# Selecting one of the crystals of three elements by its Young's modulus

This search goes through 11 crystals of three elements to find a Young's modulus of 75.7 GPa within 8.0 GPa. The calculations use HSE06 in VASP 6.6.1, one candidate at a time. Previous calculations give the volume per atom of all candidates. They are shown in the following table.

| candidate | volume per atom (Å³) |
|---|---|
| NbRuP (half-Heusler) | 16.1 |
| TaIrGe (half-Heusler) | 17.7 |
| MgCdSe2 (P-4m2) | 27.6 |
| BaZrO3 (cubic perovskite) | 14.7 |
| Mg2TeS (Cm) | 27.6 |
| ScInS2 (R-3m) | 22.8 |
| MgSiAs2 (I-42d) | 23.3 |
| NbRuBi (half-Heusler) | 20.2 |
| CsPbBr3 (cubic perovskite) | 42.4 |
| KTaO3 (Cmmm) | 13.4 |
| YBiO3 (P-3m1) | 14.3 |

Earlier results are available for crystals of three elements. They show that the Young's modulus mostly falls as the volume per atom rises, so a larger volume per atom points to a lower Young's modulus. This guides the selection. The first candidate is MgCdSe2, with a Young's modulus of 45.7 GPa. Too low a result calls for a smaller volume per atom. The candidate ScInS2, at 22.8 Å³, gives 73.1 GPa. This crystal is the one that was sought. Its value matches the target of 75.7 GPa within the tolerance.